Aim of this experiment: find, among 8 crystals of four elements, one with a refractive index at 589 nm with excitons of 1.976 (tolerance 0.010). Method: HSE06+BSE in VASP, one candidate after the other. The crystal structures had been relaxed with HSE06+D3 before these calculations. The table below lists the energy of the first bright exciton of each candidate, known from earlier calculations.

| candidate | structure | first bright exciton (eV) |
|---|---|---|
| H4CSN2 | Pnma | 3.700 |
| AsPN2F4 | Cm | 4.421 |
| H4CN2O | P-42_1m | 5.435 |
| ZrWMoO8 | P3m1 | 3.668 |
| H4CN2O | P2_1/c | 4.781 |
| SnH9C3Cl | P2_1/m | 4.500 |
| H4SeCN2 | Pnma | 3.276 |
| H4CSN2 | P-42_1m | 4.088 |

Earlier results for crystals of four elements show that those with a higher energy of the first bright exciton mostly have a lower refractive index at 589 nm with excitons. This guides the choice of the next candidate.

We start with ZrWMoO8 and obtain a refractive index at 589 nm with excitons of 2.063.

The result is above the target. We therefore choose a candidate with a higher energy of the first bright exciton, namely H4CSN2 (Pnma) (3.700 eV), and obtain 1.987.

The value exceeds the target. A candidate with a higher energy of the first bright exciton is AsPN2F4 (4.421 eV), and its result is 1.682.

The result is below the target. We therefore choose a candidate with a lower energy of the first bright exciton, namely H4CSN2 (P-42_1m) (4.088 eV), and obtain 1.841.

After four runs, the search comes to an end without finding the crystal. With a target of 1.976, the results and the guiding rule narrow the energy of the first bright exciton to the range from 3.700 eV to 4.088 eV. None of the candidates not yet computed lies inside it. The result closest to the target was that of H4CSN2 (Pnma), at 1.987.